At which biaxial strain in the (0001) plane does the volume per atom of NaS (P-62m) come to 22.48 Å³, within 0.08 Å³? We determine this with PBE in GPAW 26.7.0. Calculations are possible at -2, -1, 0, +1 and +2 % and at no intermediate or further settings.

A first calculation at 0 % gives 22.86 Å³.

So far the result is too high, and stretching a crystal usually gives it more volume. The search therefore continues with -1 % and obtains 22.49 Å³. This is close enough to the target of 22.48 Å³, which ends the search after two runs.